Which of 11 crystals that contain magnesium has an elastic constant C44 of 32.1 GPa, within 3.0 GPa? We calculated the elastic constant C44 with PBEsol in VASP 6.6.1, one candidate at a time.

For each candidate, the formation energy is already available from earlier calculations and is given in the table below.

\begin{tabular}{lrr}
\hline
candidate & structure & formation energy (eV/atom) \\
\hline
MgCdTe2 & I-42d & -0.5976 \\
Mg2AlCuS4 & I-42m & -1.1118 \\
Mg4SiPbO8 & F-43m & -2.3951 \\
MgSiO3 & R-3c & -2.6284 \\
MgPb3Te2Se2 & R3m & -0.5733 \\
Mg3Zn2CdSe6 & P3m1 & -0.9032 \\
La2MgSiO6 & R-3 & -3.3058 \\
Mg2AsCl & P3m1 & -1.0226 \\
Mg3Te2S & P3m1 & -0.9640 \\
MgZn2CdS4 & R3m & -0.8902 \\
MgCdO2 & I-42d & -1.8547 \\
\hline
\end{tabular}

The choice of candidates was guided by earlier results for crystals that contain magnesium, in which a higher formation energy mostly goes with a lower elastic constant C44.

For Mg2AsCl, the first candidate, the calculation yields 5.8 GPa. With the value below the target, the search moved to MgCdO2, a crystal with a lower formation energy (−1.8547 eV/atom), which gives 51.2 GPa. With the value above the target, the search moved to Mg2AlCuS4, a crystal with a higher formation energy (−1.1118 eV/atom), which gives 30.4 GPa. As this value matches the target within the tolerance, the search ends with this crystal, after three runs in total.